**Selecting from crystals that contain barium by volume per atom**

Which of the 8 crystals that contain barium reaches a volume per atom of 16.5 Å³, within 0.8 Å³? To answer this, CHGNet 0.3.0 calculations in the chgnet package are run for one candidate at a time. For every candidate, the known mean atomic mass is given in the following table.

| candidate | mean atomic mass (u) |
|---|---|
| BaCu2O2 (I4_1/amd) | 59.3 |
| Ba3PbO (Pm-3m) | 127.0 |
| BaCoSbF (P4/nmm) | 84.3 |
| BaCaZr2O6 (P4/mmm) | 45.6 |
| BaCoCO2 (P4/mmm) | 48.1 |
| Ba4Bi3 (I-43d) | 168.0 |
| Ba2YBiO6 (Fm-3m) | 66.9 |
| Ba2ZrO4 (I4/mmm) | 61.4 |

Guiding the choice is a trend seen in earlier results for crystals that contain barium, where a higher mean atomic mass mostly goes with a larger volume per atom.

1. A first calculation, for BaCoCO2, yields a volume per atom of 13.1 Å³.
2. Too low. Next comes Ba2ZrO4, whose mean atomic mass is higher, at 61.4 u, and its result is 17.6 Å³.
3. Drawing a straight line through the two latest results gives a mean atomic mass of about 58.1 u. Among the remaining crystals, BaCu2O2 (59.3 u) is nearest, with a result of 16.9 Å³.

Here the search stops, since this crystal meets the target within the tolerance.